**Searching among films with (100) faces for a given minimum direct gap**

We look among 13 films with (100) faces for one with a minimum direct gap of 2.01 eV, within 0.10 eV. The candidates are calculated one after the other with PBE, using the unnamed code. Previous calculations provide the mean nearest-neighbour distance of each candidate, and the table below gathers them together.

```
candidate	crystal structure	film	mean nearest-neighbour distance (Å)
CsAuBr3(100)	I4/mmm	11.9 Å	2.7545
SiGeO4(100)	Cmmm	9.2 Å	1.7837
CdSn2O3(100)	C2/m	13.7 Å	2.1626
HfGeO4(100)	Cmmm	9.9 Å	1.9217
MgZn3Cd2O6(100)	C2	15.2 Å	2.0021
LiSiNO(100)	Pca2_1	7.9 Å	1.6958
Mg4Zn3O7(100)	C2/m	9.5 Å	2.0437
Ta2O5(100)	Cmmm	7.7 Å	1.9045
CsVAs2Te7(100)	C2	5.3 Å	2.7324
TiWO5(100)	Pmn2_1	5.7 Å	1.7823
B2Te5(100)	I4/m	8.0 Å	2.3469
Mg5TeSe3S(100)	Imm2	8.6 Å	2.5290
Ag2S(100)	Cmcm	4.6 Å	2.3814
```

The choice is guided by earlier results for films with (100) faces, in which those with a larger mean nearest-neighbour distance mostly have a smaller minimum direct gap. We start with CsAuBr3(100). Its minimum direct gap is 0.95 eV. The result is below the target. We therefore move to a smaller mean nearest-neighbour distance and take Ag2S(100) (2.3814 Å), which gives 2.29 eV. The last two results, taken on a straight line, point to a mean nearest-neighbour distance of about 2.4594 Å. We therefore take Mg5TeSe3S(100), whose mean nearest-neighbour distance of 2.5290 Å is nearest, and obtain 2.03 eV. At 2.03 eV, the result for Mg5TeSe3S(100) is close enough to 2.01 eV, and three runs were needed to find it.